Search for a target volume per atom in a set of crystals that contain carbon

This brief records a search among 11 crystals that contain carbon for a volume per atom of 12.14 Å³ (tolerance 0.40 Å³). Each candidate is calculated in turn with GPAW at the PBEsol+D3 level. The mean atomic mass of each candidate is already known and is listed below.

| candidate | mean atomic mass (u) |
|---|---|
| Si3Ge2PbC2 (P3m1) | 57.6 |
| SiC (zinc blende) | 20.0 |
| Si3Ge2SnC2 (P3m1) | 46.5 |
| SiGeC6 (P-4m2) | 21.6 |
| SiC3 (P-4m2) | 16.0 |
| SiC (P6_3mc) | 20.0 |
| Si2GeC (Pmm2) | 35.2 |
| GeC3 (P-4m2) | 27.2 |
| GeC (zinc blende) | 42.3 |
| GeSn2C (Pmm2) | 80.5 |
| SiC (rock salt) | 20.0 |

Among crystals that contain carbon, a higher mean atomic mass has in earlier results mostly gone together with a larger volume per atom. The search makes use of this tendency.

SiC (P6_3mc) is calculated first. Its volume per atom is 10.34 Å³.

Since the value falls short of the target, the next candidate has a higher mean atomic mass. This is GeC3 (27.2 u), which yields 8.51 Å³.

The value for GeC3 runs counter to the rule of thumb, moving away from the target. Mean atomic mass is therefore not the sole guide, and further candidates are considered. Being too low, the last result points to a higher mean atomic mass. GeC, with 42.3 u, is calculated next and gives 11.92 Å³.

Since the value is sufficiently close to the target of 12.14 Å³, this is the crystal that was being looked for. The search required three runs.